This entry tracks a search for the biaxial strain in the (001) plane that brings the density of Zr2HfNbO8 (P-4m2) to 7.52 g/cm³, within 0.02 g/cm³, using PET-OMAD-S calculations in UPET. Bear in mind that we can only look at -1.5, -0.75, 0, +0.75 and +1.5 %, since those are the settings for which runs can be done here.

The search begins at +0.75 %, which gives 7.35 g/cm³. The value so far is too low. Since stretching a crystal usually lowers its density, the next setting to try is 0 %, which gives 7.43 g/cm³. A straight-line estimate through the last two runs lands at about −0.84 %. Since −0.75 % is the nearest available setting, that was run next, giving 7.51 g/cm³. The search is finished: the result lies within the tolerance, reached in three runs.

The runs described in this entry are summarised below, in the order in which they were run.

| strain (%) | density (g/cm³) |
|---|---|
| 0.75 | 7.35 |
| 0 | 7.43 |
| −0.75 | 7.51 |